Among 10 crystals that contain hafnium, one was sought whose maximum zone-centre phonon frequency without LO shift came to 860 cm⁻¹, to within 20 cm⁻¹. The candidates were calculated one by one with PET-MAD-S 1.6, using UPET. The table below lists the mean nearest-neighbour distance of the candidates, taken from earlier calculations.

| candidate | mean nearest-neighbour distance (Å) |
|---|---|
| Ca3Hf3Si2C2 (P-4m2) | 2.4392 |
| HfTi5N6 (P-6m2) | 2.1376 |
| HfWSiGeO8 (P-1) | 1.8417 |
| Hf2NiPtGe2 (P-4m2) | 2.5593 |
| HfWO5 (Pc) | 1.8778 |
| Zr3Hf3TiN7 (I4mm) | 2.2235 |
| HfTi2TaSi8 (Pm) | 2.5013 |
| Ba2ZrHfSe6 (P-3m1) | 2.8545 |
| Hf2NbVN4 (P-6m2) | 2.1823 |
| LiHfGe (I4/mmm) | 2.7025 |

The selection was guided by earlier results for crystals that contain hafnium, in which the maximum zone-centre phonon frequency without LO shift was mostly lower where the mean nearest-neighbour distance was larger.

1. Starting with Hf2NiPtGe2, the calculation gave 242 cm⁻¹.
2. Too low a value led to HfWSiGeO8, whose mean nearest-neighbour distance of 1.8417 Å was smaller. The calculation gave 850 cm⁻¹.

The crystal examined last was accordingly the one being looked for.